Which biaxial strain in the (10-10) plane gives ScGa2InO6 (P-3m1) a density of 5.997 g/cm³, to within 0.009 g/cm³? Calculations with PBEsol in VASP 6.6.1 are used to find out. Consider only -3, -2, -1 and 0 %, since runs at any other setting are not possible here.

Start with 0 %. The result is 5.816 g/cm³.

The current result is too low. It is known that stretching a crystal usually lowers its density. The search therefore moves to −2 %, which gives 5.933 g/cm³.

A straight line through the last two runs reaches the target at about −3.1 %. The nearest available setting is −3 %, which gives 5.992 g/cm³.

This lies within the tolerance, and the search ends.